Among 9 crystals of three elements, I looked for one with a minimum direct gap of 3.61 eV, within 0.10 eV, calculating the minimum direct gap with OFR2 in VASP for one candidate at a time.

The table below lists the formation energy of each candidate, as known from earlier calculations.

```
candidate     structure  formation energy (eV/atom)
Ba5Se4S            Immm                      −2.234
CsNa2P          Heusler                      −0.239
Mg3BN3           P4/mmm                      −0.941
Mg5Se4S            Immm                      −1.371
Sr2CaO3           P-3m1                      −2.873
ZrAlAu     half-Heusler                      −0.636
CsNa2Bi         Heusler                      −0.408
Sr2CaSe3          P-3m1                      −2.181
B2PN             Pmn2_1                      −0.405
```

In earlier results for crystals of three elements, the formation energies and minimum direct gaps mostly move in opposite directions, a higher formation energy going with a smaller minimum direct gap. I used this when choosing among the candidates.

The first candidate was CsNa2P, for which the minimum direct gap came out as 1.31 eV. That is too low, so I took a crystal with a lower formation energy next: Sr2CaSe3, with a formation energy of −2.181 eV/atom. It gave 2.96 eV. This value is too low. A lower formation energy was called for, so I chose Sr2CaO3, at −2.873 eV/atom, which gave 3.57 eV. That result identifies the crystal I was looking for, and no further candidates were examined.